At which biaxial strain in the (001) plane does the density of GeSnBi4Te8 (C2/m) reach 7.47 g/cm³, within 0.01 g/cm³? We answer this with MACE-MPA-0 calculations in MACE. We can run calculations only at -2.25, -1.5, -0.75 and 0 %.

We start at -0.75 % and obtain 7.43 g/cm³. The current result is too low, and stretching a crystal usually lowers its density. The next run therefore uses -1.5 % and yields 7.48 g/cm³. With the result inside the tolerance around the target of 7.47 g/cm³, the search finishes after two runs.